This entry records a search for the pressure at which GaAlAs2 (P3m1) has a band gap of 1.44 eV, to within 0.01 eV. All runs use r2SCAN in VASP. The accessible settings are limited to 0, 2, 4 and 8 GPa, and the answer is therefore confined to these values.

A first calculation was made at 0 GPa. It gave 1.19 eV. Since the first run already sat at the end of the range and fell short of the target, the only settings left to test are on the opposite side. Setting 4 GPa was taken next and gave 1.44 eV. The result agrees with the target of 1.44 eV within the tolerance, so no further runs are needed. The search took two runs.